## Locating a crystal with a chosen minimum direct gap among crystals that contain chlorine

Aim of this experiment: find, among 8 crystals that contain chlorine, one with a minimum direct gap of 0.8 eV (tolerance 0.2 eV). Method: r2SCAN in the unnamed code, one candidate after the other.

We already know the mean atomic mass of all candidates, as listed here.

```json
[
  {"candidate": "TlSnCl3", "structure": "cubic perovskite", "mean atomic mass (u)": 85.9},
  {"candidate": "AgCl", "structure": "CsCl type", "mean atomic mass (u)": 71.7},
  {"candidate": "KCl", "structure": "rock salt", "mean atomic mass (u)": 37.3},
  {"candidate": "NaZnCl3", "structure": "cubic perovskite", "mean atomic mass (u)": 38.9},
  {"candidate": "ScCl3", "structure": "ReO3 type", "mean atomic mass (u)": 37.8},
  {"candidate": "AgCl", "structure": "rock salt", "mean atomic mass (u)": 71.7},
  {"candidate": "CuCl", "structure": "zinc blende", "mean atomic mass (u)": 49.5},
  {"candidate": "LiCl", "structure": "rock salt", "mean atomic mass (u)": 21.2}
]
```

Earlier results for crystals that contain chlorine show that those with a higher mean atomic mass mostly have a smaller minimum direct gap. This guides the choice of the next candidate.

For ScCl3, the first candidate, the minimum direct gap is 3.6 eV.

That is too high, so a crystal with a higher mean atomic mass is next: AgCl (CsCl type), with a mean atomic mass of 71.7 u. It gives 2.9 eV.

The result is above the target. We therefore choose a candidate with a higher mean atomic mass, namely TlSnCl3 (85.9 u), and obtain 0.9 eV.

This crystal is therefore the one we were looking for, and the search ends after three runs.